A volume per atom of 34.0 Å³, to within 0.8 Å³, is wanted from among 10 crystals that contain chlorine. The volume per atom is worked out in UPET with PET-OMAD-S, one crystal at a time. Known in advance for every candidate is its mean atomic mass, given here.

```
candidate     structure  mean atomic mass (u)
NaCuCl2            Amm2                  39.4
Zn2Hg2P2BrCl       P3m1                  88.7
Li4BN2Cl         P4/mmm                  12.8
Na2HCl           P4/mbm                  20.6
CaClF          P6_3/mmc                  31.5
CsPbBr2Cl        P4/mmm                 107.1
Cu2NCl               C2                  44.1
K2SnCl6          P4/mnc                  45.5
CsRbCl2           P-3m1                  72.3
Cs2ClF           P4/mmm                  80.1
```

Earlier results suggest a rule for crystals that contain chlorine. Those with a higher mean atomic mass mostly show a larger volume per atom, and the next candidate is picked accordingly.

The search starts with Na2HCl, whose volume per atom comes out at 18.1 Å³. The result falls short. Choosing a higher mean atomic mass leads to CsRbCl2 (72.3 u), which gives 37.7 Å³. That is too high, so next comes a crystal with a lower mean atomic mass: K2SnCl6, at 45.5 u. It gives 27.5 Å³. Nothing suitable turned up in three runs. The guiding rule, applied to the results to date, places the mean atomic mass between 45.5 u and 72.3 u. No untested candidate lies in that interval. The closest value was that of CsRbCl2, at 37.7 Å³.